For Bi2Se3O10 (C2/c) I look for the biaxial strain in the (001) plane that brings the volume per atom to 15.065 Å³ within 0.050 Å³. The runs are PBE calculations done in VASP 6.6.1. Calculations can be done at -3.6, -2.4, -1.2 and 0 % and at no other settings.

I start at 0 % and obtain 16.004 Å³. The value so far is too high. Since stretching a crystal usually gives it more volume, I move to -2.4 %, which gives 15.373 Å³. Drawing a straight line through the two latest results, I expect the target at roughly -3.6 %. The nearest setting I can use is -3.6 %. It gives 15.073 Å³. This is within the tolerance, so I stop here.